## Determination of the share of Pb replaced by Sn that yields a prescribed density in LaPb3 (Cu3Au type)

For LaPb3 (Cu3Au type), the share of Pb replaced by Sn giving a density of 10.3 g/cm³ within 0.2 g/cm³ is searched for, using MACE-MPA-0 as implemented in MACE. The settings considered here are restricted to 0, 33.3, 66.7 and 100 %.

Starting at 33.3 %, the calculation gives 9.4 g/cm³.

The result falls short of the target. A second run, at 0 %, is needed to establish the direction, and it gives 10.4 g/cm³.

The result is therefore sufficiently close to the target of 10.3 g/cm³, and no further runs were needed.